**Strain along [001] under uniaxial stress as a control on the mean nearest-neighbour distance of InAuSn (Amm2)**

For InAuSn (Amm2), the goal is a mean nearest-neighbour distance of 2.8492 Å within 0.0005 Å, and the strain along [001] under uniaxial stress that gives it is sought through r2SCAN calculations in VASP. The available settings were limited to -2, -1, 0, +1 and +2 %.

At 0 %, the first run yields 2.8517 Å. With the value too high, the choice of the next setting follows from the fact that stretching a crystal usually moves its atoms apart. It is −1 %, with a result of 2.8491 Å. With 2.8491 Å at −1 %, the target is met after two runs.